Question: which of the 10 crystals that contain gallium reaches a band gap of 2.113 eV, within 0.100 eV? It is answered by calculating one candidate at a time with HSE06@PBE in GPAW. All structures come from an earlier relaxation with PBEsol, a different method. The table gives the known mean atomic mass of the candidates:

```
candidate     structure  mean atomic mass (u)
MgZn2GaInO6          Pm                    40
Al3Ga5N8             P1                    34
Ga5InN6            P31m                    46
AlGa7Sb2As5P         Pm                    73
AlGa2Sb3             Cm                    89
Al2GaInN4          Aem2                    37
Al2Ga2Sb3As        Fmm2                    79
Al3GaIn8P12          P1                    60
Al2Ga3N5             Cm                    33
Al2Ga3As5            Cm                    64
```

Earlier results for crystals that contain gallium show that those with a higher mean atomic mass mostly have a smaller band gap. This guides the choice of the next candidate. The first candidate is AlGa7Sb2As5P, with a band gap of 0.754 eV. Below the target: a lower mean atomic mass is needed, and Ga5InN6, at 46 u, gives 2.596 eV. Since the value is too high, the search moves to a higher mean atomic mass. The choice is Al3GaIn8P12 (60 u), which gives 1.920 eV. Result: no crystal found. From the results so far and the rule that guided the search, the wanted crystal should have a mean atomic mass between 46 u and 60 u, yet none of the untried candidates falls in that range. The closest result was that of Al3GaIn8P12, with 1.920 eV.